## Screening crystals that contain sulfur by band gap

Task: among 11 crystals that contain sulfur, find one with a band gap of 2.1 eV, within 0.1 eV. Each candidate is calculated separately with TPSS in VASP. Before these calculations, the structures had been relaxed with another method, HSE06.

Each candidate's mean atomic mass is given below. It does not need to be calculated:

```
candidate     structure  mean atomic mass (u)
AlAuS2             P3m1                  72.0
Cu4SeC4S3N4         R3m                  33.3
Pb2TeS             R-3m                 143.5
In2S3                Cc                  65.2
AlAgS2            I-42d                  49.7
Pb4TeSeS2          P2/m                 137.4
CdCu2SnS4         I-42m                  60.8
HfCd2Cu4SnS8       Amm2                  64.5
Mg2AlAgS4         I-42m                  39.0
HfCdCu2S4         I-42m                  68.3
In2S3              R-3c                  65.2
```

Among crystals that contain sulfur, earlier results show that a higher mean atomic mass mostly goes with a smaller band gap. We use this to choose the next candidate.

First, In2S3 (Cc) is calculated, giving 1.9 eV. Too low. A lower mean atomic mass is needed, so CdCu2SnS4 (60.8 u) is next, giving 0.2 eV. The result for CdCu2SnS4 moved away from the target, against the rule of thumb, so mean atomic mass is not all that counts. The search goes on. With the value below the target, Mg2AlAgS4 is chosen for its lower mean atomic mass of 39.0 u. It yields 2.6 eV. Taking a straight line through the last two points, the target falls at a mean atomic mass of about 43.5 u. Nearest among the rest is AlAgS2 at 49.7 u, giving 2.1 eV. Since the result lies within the tolerance, the search is over and this crystal is the one sought.